Target: a density of 11.04 g/cm³, within 0.30 g/cm³. Candidates: 14 crystals that contain silicon. Method: PET-OMAD-S in UPET 0.3.1, one calculation per candidate. Each candidate's mean atomic mass is already available. Here they are.

```
candidate	structure	mean atomic mass (u)
Ni2Ir2SiGe3	Pm	93.5
Mo3Si5C8	P3m1	32.8
Y2InPdSi4	P4/mmm	63.9
ScCuSi	P-62m	45.5
TiSiGeC	P3m1	40.1
ZrPtSi2	Pmn2_1	85.6
CdSiSbP	R3m	73.3
SiGe2C	Cm	46.3
TaPt6SiGe	P-6	161.3
ZrCo2Si6	P-3m1	42.0
LiSiBO4	I-4	15.7
Si3Ge2SnC2	Cm	46.5
PdSi	CsCl type	67.3
MoSiC2	Ima2	37.0
```

Among crystals that contain silicon, a higher mean atomic mass has mostly gone with a higher density in earlier results. That is used here to pick candidates. For the first candidate, ZrPtSi2, the calculated density is 9.21 g/cm³. Below target. Next is Ni2Ir2SiGe3, chosen for its higher mean atomic mass (93.5 u), and it gives 11.16 g/cm³. This crystal fits the target, and the search ends here.